The Fermi velocity of Ti2ZnPd (P4/mmm) was calculated with the unnamed code at the PBEsol level for several values of the biaxial strain in the (001) plane, until a value of 2.732 ×10⁵ m/s was reached within 0.020 ×10⁵ m/s. Runs can be performed only at the settings -3, -2, -1 and 0 %, and no intermediate values are accessible.

At -3 %, a value of 2.382 ×10⁵ m/s was obtained. The first run was performed at an end of the range of settings and fell short of the target. The remaining candidates therefore lay on one side only, and the calculation was repeated with -1 %, giving 2.624 ×10⁵ m/s. A linear estimate from the previous two runs suggests -0.1 %. Accordingly, 0 % was chosen as the nearest available setting, yielding 2.727 ×10⁵ m/s. The deviation from the target of 2.732 ×10⁵ m/s is smaller than the tolerance, and the search was stopped at this point.